For Mg2Si (antifluorite), the strain along [111] under uniaxial stress giving a volume per atom of 21.926 Å³ within 0.040 Å³ is searched for, using PBE as implemented in CP2K. The settings considered here are restricted to -2.4, -1.2, 0, +1.2 and +2.4 %.

At -1.2 %, a value of 21.460 Å³ is obtained.

It is known that stretching a crystal usually gives it more volume. With the current value too low, the calculation was therefore repeated at 0 %, which yielded 21.636 Å³.

A linear estimate from the last two runs places the target near +2.0 %. The closest setting available is +2.4 %, and it yields 21.991 Å³.

Since the target is bracketed by the runs at 0 % and +2.4 %, an intermediate setting, +1.2 %, is chosen. It yields 21.813 Å³.

The target of 21.926 Å³ lies between the results for the neighbouring settings +1.2 % and +2.4 %, but neither result falls within the tolerance. The closest is +2.4 %, with 21.991 Å³. Linear interpolation between the two results places the target at about +2.0 %.